This brief searches 12 crystals that contain calcium for one whose refractive index at 589 nm is 1.68, to within 0.06. Each candidate is calculated in turn with r2SCAN, using VASP.

Earlier calculations give the band gap for every candidate, as shown in the table.

```
candidate	band gap (eV)
Ca12Si3SnO4 (Im-3m)	0.174
CaMg2SbN (P4/mmm)	0.465
Ca3SnO (Pm-3m)	0.153
Ca4H7F (P-43m)	1.548
SrCaTi2O6 (P4/mmm)	2.296
Ca2Ag3AuSi2S8 (P2)	1.518
CaAgAuSiS4 (C2)	1.132
CaF2 (fluorite)	7.981
CaNbVO6 (Cm)	2.862
CaHF (P-43m)	4.158
CaMg2AsN (P4/mmm)	0.400
CaW2O6 (P-31m)	0.000
```

For crystals that contain calcium, earlier results suggest that the band gap and the refractive index at 589 nm tend to move in opposite directions. Candidates with a larger band gap are therefore expected to have a lower refractive index at 589 nm.

For CaNbVO6, the first candidate, the calculated refractive index at 589 nm is 2.41. The result lies above the target. The next candidate therefore has a larger band gap: CaHF, at 4.158 eV, which gives 1.71. This is the crystal that was sought, and no further candidates need to be checked.